# Selecting the biaxial strain in the (11-20) plane for a given minimum direct gap in GaInAsP (P3m1)

For GaInAsP (P3m1), the biaxial strain in the (11-20) plane is to be found at which the minimum direct gap equals 0.312 eV within 0.007 eV. To this end, a series of calculations is performed in GPAW with PBE. The calculations were performed on crystal structures that had first been relaxed with PBEsol. Runs were possible at -0.5, 0, +0.5 and +1 % only, and the discussion below is confined to these settings.

As a starting point, the calculation at -0.5 % gives 0.393 eV. With the initial run placed at the end of the range and its result lying above the target, every remaining candidate setting lies on a single side. Of these, +0.5 % is taken next, and it gives 0.314 eV. The value of 0.314 eV obtained at +0.5 % meets the target. The search thus concludes after two runs.